The density of Ge (diamond) was to be brought to 4.936 g/cm³, within 0.005 g/cm³, by choice of the biaxial strain in the (001) plane. The runs used GFN1-xTB in tblite 0.8.0. No runs were possible between or beyond the listed settings, which were -1, -0.5, 0, +0.5 and +1 %.

A first run at -1 % gave 4.997 g/cm³.
The value so far was too high. Since stretching a crystal usually lowers its density, the next run used 0 %, which gave 4.946 g/cm³.
Still short of the target after a step in the right direction, the search continued to +0.5 %. It gave 4.922 g/cm³.
The search ended without a match. The settings 0 % and +0.5 % are neighbours, and their results bracketed 4.936 g/cm³, yet both fell outside the tolerance. The nearest was 0 %, at 4.946 g/cm³. Linear interpolation between them placed the target at about +0.21 %.